Using PBE+D3(BJ) in VASP, we calculate the density of 9 crystals of space group P6/mmm one by one until one reaches 2.09 g/cm³, within 0.09 g/cm³. Before the search begins, the mean atomic mass is already available for every candidate, as shown below.

```
candidate	mean atomic mass (u)
SrC8	20.4
LiB8	10.4
TiB6	16.1
Ti	47.9
LiSe6	68.7
TiB4	18.2
TaN	97.5
C	12.0
YSi2	48.4
```

For crystals of space group P6/mmm, previous results suggest a simple guide: where the mean atomic mass is higher, the density is mostly higher as well. The candidates are picked with this in mind. The first calculation, for Ti, gives a density of 4.91 g/cm³. The value is too high. A lower mean atomic mass should help, so SrC8 (20.4 u) is next. Its result is 2.96 g/cm³. That is too high, so the next candidate has a lower mean atomic mass: C, with 12.0 u. It gives 2.15 g/cm³. This crystal meets the target of 2.09 g/cm³, and the search stops after three runs.